Which of 13 crystals of three elements reaches a density of 2.380 g/cm³, within 0.300 g/cm³? We answer this with LAK in VASP, calculating one candidate at a time. Each candidate comes with a known mean atomic mass, listed below.

| candidate | mean atomic mass (u) |
|---|---|
| NbAlO4 (C2/m) | 30.65 |
| FeNi2Pt (C2/m) | 92.08 |
| In3As2P (I-4m2) | 87.55 |
| FeNiSi4 (P4/mmm) | 37.81 |
| Hf2SiC (R-3m) | 99.27 |
| MgCuSb (half-Heusler) | 69.87 |
| LaPd2Si2 (I4/mmm) | 81.58 |
| V2PC (P6_3/mmc) | 36.22 |
| MgAl2O4 (R3m) | 20.32 |
| Ga4SbP3 (Amm2) | 61.70 |
| LiNO3 (R-3c) | 13.79 |
| Zn2TeSe (P-4m2) | 84.33 |
| KHF2 (I4/mcm) | 19.53 |

Earlier results for crystals of three elements show that those with a higher mean atomic mass mostly have a higher density. This guides the choice among the candidates.

The search begins with NbAlO4, which gives 4.274 g/cm³. Since the value is too high, we move to a lower mean atomic mass and calculate LiNO3 (13.79 u), which yields 2.456 g/cm³. This is the crystal the search looks for, so the search stops.